The question addressed here is at which biaxial strain in the (001) plane the volume per atom of OsO2 (rutile) comes to 10.90 Å³, allowing a deviation of 0.02 Å³. Calculations with PBEsol, run in VASP, are used to answer it. Runs can be carried out at 0, +1, +2 and +3 % and at no other settings.

The search begins at 0 %, where the result is 10.64 Å³. The result up to here was too low. Given that stretching a crystal usually gives it more volume, the appropriate next setting was +2 %, and it gave 10.91 Å³.

That result lies close enough to the target of 10.90 Å³, and no further runs were needed. An interpolation between the runs places the setting for exactly 10.90 Å³ at about +1.93 %.